The target is a mean nearest-neighbour distance of 2.388 Å for Co2PI (P-6m2), within 0.004 Å, and the variable to adjust is the pressure. Each run was a calculation with SevenNet-0 in SevenNet 0.13.0. The calculations were limited to the settings 0, 5, 10 and 15 GPa. Any answer therefore refers to one of these values rather than to a point in between.

I started at 0 GPa, which gives 2.433 Å.

It is known that pressure usually brings the atoms closer together. As the result up to this point was too high, this pointed towards 10 GPa, which gave 2.388 Å. The result is within the tolerance of the target, so the search finished after two runs.